# Finding the share of Ni replaced by Pd that gives CoNi3Si8 (Pmmm) a chosen mean nearest-neighbour distance

For CoNi3Si8 (Pmmm), a mean nearest-neighbour distance of 2.359 Å is targeted, with a tolerance of 0.003 Å. The share of Ni replaced by Pd is varied, and each setting is calculated with SevenNet-0 in SevenNet. The calculations are available only at the following settings: 0, 33.3, 66.7 and 100 %.

The initial setting is 100 %. It gives 2.395 Å. The first run was made at an extreme setting. Its result was too high. This left only the settings on one side as candidates. The next choice was 66.7 %, which gave 2.361 Å. The target was 2.359 Å, and this result lies within the tolerance. The search therefore ends.